At which share of Sr replaced by Ca does the longitudinal speed of sound of SrSe (rock salt) reach 4.421 km/s, within 0.040 km/s? This is answered by calculations with PBEsol in Quantum ESPRESSO 7.5. We can perform runs at 0, 25, 75 and 100 %, but at no other settings.

At 100 %, the starting point, the calculation gives 5.023 km/s.

The value obtained at the extreme setting used first is too high. This leaves only the settings on one side to be examined, beginning with 75 %, for which the calculation gives 4.791 km/s.

A linear estimate from the last two points puts the target near 35 %, so the run is made at 25 %, the closest setting available, and gives 4.418 km/s.

The deviation from the target is now within the tolerance. The search therefore ends after three runs.